Problem: at which biaxial strain in the (001) plane does the strain normal to the plane of Ni5Pt2IrSi8 (Pm) reach -1.638 %, within 0.200 %? Calculations with r2SCAN+rVV10 in the unnamed plane-wave code answer this. Runs can be carried out at -2.4, -1.2, +1.2 and +2.4 % and at no other setting.

At +1.2 %, the first run yields -0.785 %.

The last result is too high, and a crystal that is stretched in a plane usually gets thinner across it. Accordingly, +2.4 % is tried next. It yields -1.524 %. The tolerance is met, so no further run is needed.